The question is which strain along [0001] under uniaxial stress brings the mean nearest-neighbour distance of Si7Sn (P3m1) to 2.4019 Å within 0.0010 Å. It is answered by runs with SCAN in VASP. Runs are possible only at 0, +1.2, +2.4 and +3.6 %.

The search starts at 0 %. The result is 2.3801 Å. So far the value is too low. It is known that stretching a crystal usually moves its atoms apart. This points to +1.2 % as the next setting. The result is 2.3943 Å.

Joined by a straight line, the last two runs reach the target at about +1.8 %. So the next run is at +2.4 %, the nearest setting available. It gives 2.4015 Å. This meets the target of 2.4019 Å. The search took three runs.

The runs, in the order in which they were made, are as follows.

```
strain (%),mean nearest-neighbour distance (Å)
0,2.3801
1.2,2.3943
2.4,2.4015
```